For AlCuAg (P3m1), we look for the pressure that brings the mean nearest-neighbour distance to 2.52 Å, allowing a deviation of 0.01 Å, and we do so by running LDA calculations in GPAW 26.7.0. The calculations, however, can be carried out only at 0, 3, 6 and 9 GPa, so any answer has to come from among these settings.

We begin at 0 GPa, where the calculation yields 2.57 Å. So far the result is too high. Physics tells us that pressure usually brings the atoms closer together, and following that hint we move to 6 GPa, where the value comes out at 2.54 Å. By a linear estimate from the last two runs, the target should lie at about 10.0 GPa. The run at 9 GPa, the nearest setting available, gives 2.52 Å. That falls within the tolerance, so no further runs are needed, and the search is complete after three runs.

To summarise the procedure, the table lists every run described so far, in the sequence in which it was performed.

```
pressure (GPa)  mean nearest-neighbour distance (Å)
0                                              2.57
6                                              2.54
9                                              2.52
```